# Matching a wanted minimum direct gap within crystals that contain germanium

This section looks for a minimum direct gap of 4.188 eV, within 0.200 eV, among 12 crystals that contain germanium. We compute the minimum direct gap of each candidate separately, with mBJ in VASP. Before these calculations, the structures were relaxed with a different method, PBE. The known mean atomic mass of the candidates is as follows.

| candidate | structure | mean atomic mass (u) |
|---|---|---|
| MgSi2GeO6 | R3 | 24.91 |
| Zr3Ge3N8 | R-3m | 43.12 |
| TiGe2N4 | R3m | 35.59 |
| Sc2GeTe4 | I-4m2 | 96.13 |
| Ge2SnTe2S | Cm | 91.87 |
| K2GeO3 | C2/c | 33.14 |
| SiGeSn2O8 | I-4 | 38.84 |
| Si2Ge | C2/c | 42.93 |
| Si3Ge2C3 | Cmm2 | 33.19 |
| ZnGeO2 | Cmc2_1 | 42.50 |
| Si4GeC5 | R3m | 24.50 |
| Zr2SiGeO8 | Cmm2 | 34.26 |

Among crystals that contain germanium, earlier results link a higher mean atomic mass to a smaller minimum direct gap in most cases. This guides the search.

We start with Si2Ge. The calculated minimum direct gap is 1.164 eV.

The result is too low. We turn to a lower mean atomic mass and choose MgSi2GeO6 (24.91 u). It yields 5.628 eV.

By a straight line through the last two results, the target needs a mean atomic mass of about 30.72 u. We pick K2GeO3, whose mean atomic mass of 33.14 u is closest. It gives 4.733 eV.

A linear estimate from the last two results points to a mean atomic mass near 38.15 u. The closest remaining candidate is SiGeSn2O8 (38.84 u). Its result is 2.987 eV.

A straight line through the last two results puts the target at a mean atomic mass of about 34.92 u. Of the crystals left, Zr2SiGeO8 comes nearest, with 34.26 u. It gives 3.991 eV.

This is the crystal that was sought.